Question: which of 9 crystals of space group R-3m has a volume per atom of 25.1 Å³, within 0.7 Å³? The volume per atom is calculated for one candidate at a time, with MACE-MPA-0 in MACE. Already available for all candidates is the mean atomic mass:

```
candidate	mean atomic mass (u)
YTlS2	89
Na3Au3Sb2	113
Ag2ICl	95
NbCu	78
TiOF	28
B6P	14
Li2ScTaRh4	81
AgSbTe2	121
Al6C3N2	21
```

For crystals of space group R-3m, earlier results link a higher mean atomic mass with a larger volume per atom in most cases. Candidates are picked with this in mind.

First candidate: TiOF, with a volume per atom of 10.1 Å³. The result is below target. Next comes Ag2ICl, whose mean atomic mass is higher at 95 u, and it gives 25.6 Å³. Match found. The search ends with this crystal.